To find which of 10 films that contain zinc reaches an ionisation energy of 4.7 eV (within 0.1 eV), candidates were run one by one with LDA in CP2K. Below are the candidates with their band gap, obtained in earlier calculations.

| candidate | crystal structure | film | band gap (eV) |
|---|---|---|---|
| Zn7Al7P5S7N2(11-20) | – | 13 Å, N at the surface | 1.64 |
| HgZnTe2(11-20) | R3m | 8.9 Å | 1.25 |
| ZnCdO2(11-20) | – | 8 Å, Cd at the surface | 0.72 |
| MgZnCdO3(001) | – | 9 Å, Cd at the surface | 0.15 |
| ZnCd4Se2S3(100) | Imm2 | 4.1 Å | 2.15 |
| Zn5TeS4(100) | I-4m2 | 5.8 Å | 1.20 |
| Zn5Cd3Hg2O10(11-20) | – | 8 Å, Hg at the surface | 1.03 |
| Ca2ZnN2(100) | I4/mmm | 3.6 Å | 0.60 |
| ZnGeAs2(110) | – | 8 Å, As at the surface | 0.38 |
| Zn7Al7Sb2P5S7(11-20) | – | 13 Å, Sb at the surface | 1.53 |

Within films that contain zinc, the band gap and the ionisation energy have tended to rise together: those with a larger band gap mostly have a higher ionisation energy. This informs the choice.

HgZnTe2(11-20) was calculated first and gives 5.2 eV. Next, Zn5Cd3Hg2O10(11-20), picked for its smaller band gap of 1.03 eV because the last value was too high. It returns 6.4 eV. Contrary to the trend, Zn5Cd3Hg2O10(11-20) moves the result away from the target. The search proceeds with band gap as a rough guide only. With the result too high, the search moves to MgZnCdO3(001), whose band gap is 0.15 eV, a smaller value. It yields 4.8 eV. At 4.8 eV, MgZnCdO3(001) satisfies the target in three runs.